Among 10 crystals of space group Cm, one with a band gap of 2.01 eV within 0.07 eV is sought. Candidates are calculated one after another using PBEsol in PySCF 2.15.1. The crystal structures were relaxed beforehand with r2SCAN.

The following table gives the known mean atomic mass of every candidate.

<table>
<tr><th>candidate</th><th>mean atomic mass (u)</th></tr>
<tr><td>Si4Ge4SnPb3</td><td>95</td></tr>
<tr><td>BaSrTi2O6</td><td>42</td></tr>
<tr><td>Cs3P2Br7Cl2</td><td>78</td></tr>
<tr><td>WMoSi2Ge2</td><td>80</td></tr>
<tr><td>KTlAg6Se4</td><td>101</td></tr>
<tr><td>Si5Ge</td><td>36</td></tr>
<tr><td>GaIn4As5</td><td>90</td></tr>
<tr><td>Au4AsP5</td><td>102</td></tr>
<tr><td>Cd2Pb3TeSe4</td><td>129</td></tr>
<tr><td>Au4As5P</td><td>119</td></tr>
</table>

Earlier results for crystals of space group Cm show that those with a higher mean atomic mass mostly have a smaller band gap. This trend guides the choice of candidates.

For the first candidate, KTlAg6Se4, the calculation gives 0.28 eV. As the result falls short of the target, the next candidate has a lower mean atomic mass. This is BaSrTi2O6, at 42 u, which gives 1.97 eV. This meets the target: BaSrTi2O6 gives 1.97 eV. The search took two runs.